### Looking among crystals that contain selenium for one with the wanted transverse speed of sound

We want to find, among 9 crystals that contain selenium, one with a transverse speed of sound of 1.70 km/s, give or take 0.03 km/s. I calculate the transverse speed of sound with PET-MAD-S 1.6 in UPET for one candidate after the other. From earlier calculations, the volume per atom of each candidate is already known. Here they are:

```
candidate   structure  volume per atom (Å³)
MgPbTeSe         Pmm2                  31.0
InCuSeS          Pmm2                  22.8
Mg3CdSeS3        Amm2                  24.2
Zn5Te4Se           Cm                  27.3
Ge2SnTe2Se      P-3m1                  27.0
CsKSe3         Cmc2_1                  34.9
Cd4TeSe2S        P3m1                  29.4
Sb4Te4SeS          Pm                  32.3
SnPb3Se4        Pm-3m                  29.1
```

Among crystals that contain selenium, a larger volume per atom has mostly gone with a lower transverse speed of sound in earlier results. That helped decide which candidate to try.

Starting with Mg3CdSeS3, the result was 2.47 km/s. Since the result is above the target, I moved to a larger volume per atom and took Sb4Te4SeS (32.3 Å³), which gave 1.44 km/s. A linear estimate from the last two results points to a volume per atom of about 30.3 Å³. I took MgPbTeSe, the nearest of those left with 31.0 Å³, and got 1.72 km/s. That matches the target of 1.70 km/s within the tolerance, so this is the crystal I was looking for. It took three runs to find it.